A search for a set density across crystals that contain boron

Among 13 crystals that contain boron, we look for one whose density equals 3.54 g/cm³ within 0.10 g/cm³. CP2K 2026.2 calculates the density at the LDA level for one candidate at a time. We have the mean atomic mass for all candidates in advance, as listed here.

| candidate | mean atomic mass (u) |
|---|---|
| ScBSb2 (P3m1) | 74.8 |
| InB2As3 (P-3m1) | 60.2 |
| Ga3BP3N (Cm) | 40.9 |
| Sc3PbB (Pm-3m) | 70.6 |
| InBAsP (Ima2) | 57.9 |
| B4SbAs3 (P-43m) | 48.7 |
| B8SbN7 (Fmm2) | 19.1 |
| AlBN2 (Pmma) | 16.5 |
| Al3BP2N2 (P-4m2) | 22.7 |
| AlB2As3 (Fmm2) | 45.6 |
| In2BSb3 (I-4m2) | 101.0 |
| Al2B2SbN3 (Amm2) | 29.9 |
| BN (zinc blende) | 12.4 |

For crystals that contain boron, earlier results link a higher mean atomic mass to a higher density in most cases, and the search follows this trend. Starting with InBAsP, we obtain 5.23 g/cm³. Above target. Next comes Al3BP2N2, with a lower mean atomic mass (22.7 u), and the result is 3.01 g/cm³. The linear estimate from the last two results points to a mean atomic mass near 31.1 u. We take Al2B2SbN3 (29.9 u), the nearest of those left, and get 3.63 g/cm³. The result lies within the tolerance, so this is the crystal we look for, found after three runs.